Matching a chosen electron affinity within a set of films with (010) faces

The question here is which of 15 films with (010) faces has an electron affinity of 4.24 eV, within 0.10 eV. We calculate the electron affinity one candidate at a time, with PBEsol in GPAW 26.7.0. Earlier calculations give the band gap of all candidates, collected in the following table.

```
candidate        crystal structure                    film  band gap (eV)
Cd2SbAs(010)                     –  8 Å, Sb at the surface           0.47
Li2AgCl3(010)                 Immm                  13.1 Å           2.77
RbK5Cl6(010)                  C2/m                  13.4 Å           4.40
MgZn2O3(010)                  Imm2                   9.7 Å           1.75
Al4SbAs2P(010)                  Cm                   6.1 Å           0.15
ZnCd3Se4(010)                   Cm                   8.4 Å           1.64
CsGaSe3(010)                P2_1/c                   6.4 Å           2.01
ZrHfO4(010)                 P2_1/m                   5.2 Å           2.99
SiGeO4(010)                     Pc                  15.3 Å           1.67
AlGa2As3(010)                 Imm2                   6.0 Å           0.20
CaF2(010)                     Pnma                   8.9 Å           6.58
In6Sb2AsP3(010)                 Cm                  13.0 Å           0.65
Sn2PbO3(010)                P2_1/m                   3.9 Å           1.59
Al4GaAs5(010)                   Cm                   6.0 Å           0.21
InCdAgSe3(010)                  Cm                  10.7 Å           0.89
```

Among films with (010) faces, a larger band gap has mostly gone with a smaller electron affinity in earlier results, and the search uses this to choose candidates.

The first candidate is RbK5Cl6(010), and its electron affinity comes out at 1.45 eV. Since we fell short, the next choice is In6Sb2AsP3(010), with a smaller band gap of 0.65 eV. Its result is 4.17 eV. This is the crystal we were looking for, and the search ends here.